At what strain along [001] under uniaxial stress does the birefringence of CaS (rock salt) come to -0.007, to within 0.001? I looked for it with PBE, run in VASP 6.6.1. At the moment the only settings I can compute are -1, 0, +1 and +2 %.

I started at 0 %. That gives 0.000. The value is above the target. With a single run the direction is unclear, so I tried -1 %. That gives 0.004. A straight line through the last two runs reaches the target at about +1.8 %. The nearest available setting is +2 %, which gives -0.011. A linear estimate through the last two runs points to about +1.2 %. +1 % is the nearest setting available, and it gives -0.007. This one is within the tolerance. The search is finished.